How to pick, from crystals of three elements, a crystal with a chosen effective electron mass

Our question: among 11 crystals of three elements, which one has an effective electron mass of 0.290 mₑ, to within 0.010 mₑ? Each candidate is calculated separately with PBEsol in GPAW.

Earlier calculations give the minimum direct gap for every candidate, as shown in the following table.

```
candidate	structure	minimum direct gap (eV)
Mg2PCl	P-6m2	1.15
CuAgBr2	P3m1	0.34
LiInS2	I-42d	2.16
LiPt2S3	R-3m	0.79
Mg5HgS6	P3m1	1.41
ZnSiP2	I-42d	1.16
Al3InO6	R3	3.73
BeHgS2	P3m1	0.78
TaSbO5	Pmc2_1	2.16
CdPtH6	R-3	2.30
ScAlO3	P3m1	3.55
```

Among crystals of three elements, earlier results show that the effective electron mass is mostly larger when the minimum direct gap is larger. This guides our choice of candidate.

The first candidate is Al3InO6, and its effective electron mass comes out as 0.353 mₑ.

To bring the value down toward the target, we try ScAlO3, with a smaller minimum direct gap of 3.55 eV. The result is 0.446 mₑ.

This is a reminder that a rule of thumb can fail: ScAlO3 took us further from the target. The minimum direct gap is not the only factor, so we keep searching. To bring the value down toward the target, we try LiInS2, with a smaller minimum direct gap of 2.16 eV. The result is 0.287 mₑ.

This lies within the tolerance, so the search ends with this crystal.